# Identifying a crystal with a prescribed formation energy among crystals that contain zinc

The aim is to identify which of 12 crystals that contain zinc has a formation energy of -0.5116 eV/atom, to within 0.0400 eV/atom. The formation energy is calculated with MACE-MPA-0 in MACE, one candidate at a time. Previous calculations have established the mean nearest-neighbour distance of each candidate. The table below presents these values.

```
candidate,structure,mean nearest-neighbour distance (Å)
Zn5CdSe4S2,R3,2.439
Zn5TeSeS3,R3m,2.398
Mg2Zn,C2/c,2.914
ZnCd3O4,P-43m,2.093
Zn3CdSe4,P3m1,2.512
Mg2Zn3CdSe6,P3m1,2.534
ZnBe3Cd2Te3Se3,P31m,2.406
MgTi2ZnO6,R3,1.902
ZnGeN2,Pna2_1,1.924
KZn4AsO3,P-6m2,2.128
ZnCo2Ge,Heusler,2.489
K4ZnP2,R-3m,2.819
```

Earlier results for crystals that contain zinc show that those with a larger mean nearest-neighbour distance mostly also have a higher formation energy. This tendency guides the choice of candidates here.

The first candidate is ZnCd3O4, with a formation energy of -1.2331 eV/atom. Since the result falls short of the target, the next candidate is chosen with a larger mean nearest-neighbour distance. This is ZnBe3Cd2Te3Se3, with a mean nearest-neighbour distance of 2.406 Å, and its calculation yields -0.5323 eV/atom. The result matches the target of -0.5116 eV/atom within the tolerance, so this crystal is identified as the one sought.